Goal: a mean nearest-neighbour distance of 1.9629 Å for TaNbN2 (P3m1), within 0.0020 Å, by varying the pressure. All runs use r2SCAN in VASP 6.6.1. Each run must use one of the following settings: 0, 5, 10 and 20 GPa.

Run 1 at 0 GPa: 1.9717 Å.

It is known that pressure usually brings the atoms closer together. As the value so far is too high, 10 GPa is chosen next and yields 1.9527 Å.

Drawing a straight line through the last two runs puts the target at about 4.6 GPa. The run at 5 GPa, nearest to it, gives 1.9619 Å.

With this result inside the tolerance, the search for 1.9629 Å is complete.